The question addressed was which of 9 crystals of four elements would have a density of 5.519 g/cm³ with a tolerance of 0.200 g/cm³. Calculations with PW91 in SIESTA 5.4.2 were performed on one candidate at a time.

The table below gives the known mean atomic mass of each candidate.

\begin{tabular}{lr}
\hline
candidate & mean atomic mass (u) \\
\hline
Ba2SrTi3O9 (P4mm) & 43 \\
CoNi2IrSi4 (Pm) & 60 \\
TaInAg2O5 (P4mm) & 66 \\
LaTaPb2O6 (R-3) & 83 \\
NiPt3Si3Ge (Pm) & 100 \\
ZrHfNb4N6 (C2/m) & 60 \\
YAlIn2N4 (R-3m) & 50 \\
TiIrW2O8 (Cmm2) & 61 \\
HfNb2WN2 (P4mm) & 96 \\
\hline
\end{tabular}

Earlier work on crystals of four elements had shown a general tendency for a higher mean atomic mass to accompany a higher density, and the search followed this tendency. For YAlIn2N4, the first candidate, the calculated density was 6.672 g/cm³. As the value exceeded the target, the next candidate was Ba2SrTi3O9, whose mean atomic mass was lower at 43 u. The result was 5.553 g/cm³. This result identified the crystal that had been sought, after two runs.